Band gap across crystals that contain aluminium and the search for a target value

We want to find, among 13 crystals that contain aluminium, one with a band gap of 1.943 eV, give or take 0.100 eV. I calculate the band gap with WC in SIESTA for one candidate after the other. The relaxation of the structures was done separately, with PBEsol, before these calculations. For every candidate the mean atomic mass is already available, as shown in the following table.

```
candidate     structure  mean atomic mass (u)
AlInS2O              C2                  44.4
AlGa2As2P            C2                  57.9
GaAl3N4              Cc                  25.8
MnAl4Co2Ni       P4/mmm                  42.4
AlGa4B3As4N4       P3m1                  43.4
ScAl3Ga4O12          P1                  29.8
BaAl4            I4/mmm                  49.1
Al3InCu2           Fmm2                  53.8
AlGaIn2O6            Cm                  42.2
Al2Ga3Bi2Sb3        R3m                 104.6
YAl2InO6            R32                  35.4
YSc2AlN4           Pmmm                  32.7
YAlO3              R-3c                  32.8
```

What helps here is that, for crystals that contain aluminium, earlier results show a higher mean atomic mass mostly going with a smaller band gap. I picked candidates on that basis.

1. I started with AlInS2O, which gave 0.215 eV.
2. The value is too low, so the next choice was GaAl3N4, whose mean atomic mass is lower at 25.8 u. It came out at 3.608 eV.
3. A linear estimate from the last two results points to a mean atomic mass of about 34.9 u. I took YAl2InO6, the nearest of those left with 35.4 u, and got 2.298 eV.
4. The linear estimate from the last two results is a mean atomic mass of about 38.0 u. The remaining candidate nearest to that is AlGaIn2O6, at 42.2 u, and it gave 1.709 eV.

The short version is that the search found nothing. Its guiding rule and the values we have so far point to a mean atomic mass between 35.4 u and 42.2 u for the crystal we are after. Among the candidates still untried, none has a value in that interval. Of everything we computed, AlGaIn2O6 was nearest, at 1.709 eV.